Task: set the share of Ni replaced by Pt so that the maximum atomic spin moment of FeNi (R-3m) is 2.560 μB, within 0.020 μB. Method: PBE. Program: the unnamed code. The choice of setting is limited to 0, 33.3, 66.7 and 100 %.

The first run, at 33.3 %, gives 2.716 μB. The result lies above the target. A second run at 100 % is needed to find the direction. It gives 2.944 μB. This moved away from the target. Going the other way, to 0 %, gives 2.565 μB. The result is close enough to the target. No further run is needed.